## Search among crystals of four elements for a wanted formation energy

The aim is to identify, among 15 crystals of four elements, one with a formation energy of -2.37 eV/atom (within 0.10 eV/atom), calculating candidates one after another with revTPSS in VASP. Listed below is the volume per atom for each candidate, as known from earlier calculations.

```
candidate     structure  volume per atom (Å³)
GeSnSeS            P3m1                23.927
HfSiSn2O8          Cmmm                11.250
Ca2MgP2O8          R-3m                11.067
BaZr2PbO6          Amm2                14.809
Y2AlIn3N6            Cm                12.835
Y3AlInN5            R3m                13.006
Mg6SiTe2C         Fm-3m                21.312
Nb4Co4SiGe3       P-43m                14.763
Al4SbAs2P           R3m                23.862
K2TaBiO6         P4/mmm                13.938
Cs2Ga2Br3Cl3       Fmm2                31.711
GeSnTeS             R3m                25.693
Ti2VWSi4           Pmmm                13.791
K2NbBiO6          Fm-3m                14.038
Li2NbVO6          Fm-3m                11.459
```

Earlier results for crystals of four elements show that those with a larger volume per atom mostly have a higher formation energy. This trend guided the choice of candidates.

To begin, GeSnSeS is taken, giving a formation energy of -0.31 eV/atom. The value lies above the target. The search therefore moves to Ca2MgP2O8, whose volume per atom of 11.067 Å³ is smaller, and obtains -2.73 eV/atom. The linear estimate based on the last two results is a volume per atom of about 12.980 Å³. Of the candidates not yet calculated, Y3AlInN5 (13.006 Å³) lies nearest and yields -1.19 eV/atom. A linear estimate from the last two results places the target near a volume per atom of 11.520 Å³, so Li2NbVO6, at 11.459 Å³ the closest among those left, is calculated next. It yields -2.13 eV/atom. As the value is above the target, HfSiSn2O8 is chosen next for its smaller volume per atom of 11.250 Å³, and it gives -2.32 eV/atom. Because this result lies within the tolerance, this crystal is the one sought, identified after five runs.